Calculations with PBEsol in the unnamed code are used to determine the thickness of a film with (001) faces at which the mean nearest-neighbour distance of NiSi (P2_13) equals 2.3088 Å, within a tolerance of 0.0004 Å. Calculations can be carried out only at the following settings: 6.7, 8.9, 11.2 and 13.4 Å.

A first calculation is made at 13.4 Å. The result is 2.3123 Å. An initial value above the target, obtained at the limit of the range, left settings on only one side to try. Next was 8.9 Å: 2.3076 Å. Between 8.9 Å and 13.4 Å the value passes the target. The setting 11.2 Å in this interval is tried next and yields 2.3086 Å. With this value the target of 2.3088 Å is met within the tolerance, and the search is finished.

The runs described in this section are listed below in chronological order.

```
thickness (Å)	mean nearest-neighbour distance (Å)
13.4	2.3123
8.9	2.3076
11.2	2.3086
```